Screening crystals that contain boron by their formation energy

The goal is a formation energy of -2.75 eV/atom, within 0.04 eV/atom, found among 11 crystals that contain boron. The formation energy of each candidate is calculated in turn with r2SCAN in VASP 6.6.1.

Here is the mean nearest-neighbour distance of each candidate, from earlier calculations.

```
candidate  structure  mean nearest-neighbour distance (Å)
ZrB2          P6/mmm                                 2.07
AlBP2           P3m1                                 2.09
Ga2BSbAs2       P3m1                                 2.30
Al2B6AsP7       P3m1                                 2.03
YB2C2         P4/mbm                                 1.75
B5SbAs2P2        R3m                                 2.02
Ga3BAs4         P3m1                                 2.31
ScRh3B         Pm-3m                                 2.22
B2CS           I-42d                                 1.73
InB4Sb5           Cm                                 2.34
NbBO4       I4_1/amd                                 1.57
```

We can use a trend seen before in crystals that contain boron: a larger mean nearest-neighbour distance mostly comes with a higher formation energy. It points to the next candidate. First up is YB2C2, with a formation energy of -0.59 eV/atom. Since the result is too high, we turn to NbBO4, which has a smaller mean nearest-neighbour distance (1.57 Å). It gives -2.75 eV/atom. This is the one. No further candidates are needed.